# Finding the pressure at which Pb (fcc) reaches a target lattice parameter a

Which pressure gives Pb (fcc) a lattice parameter a of 4.870 Å, allowing 0.006 Å? The answer comes from calculations with PBEsol, run in VASP 6.6.1. Runs can only be done at 0, 1, 2 and 4 GPa. Nothing in between is available.

At 0 GPa, the first calculation yields 4.935 Å.

So far the result is too high. It is known that pressure usually shortens the lattice parameters. This points to 2 GPa as the next setting, and it gives 4.873 Å.

That is close enough to the target of 4.870 Å, so the search stops here after two runs.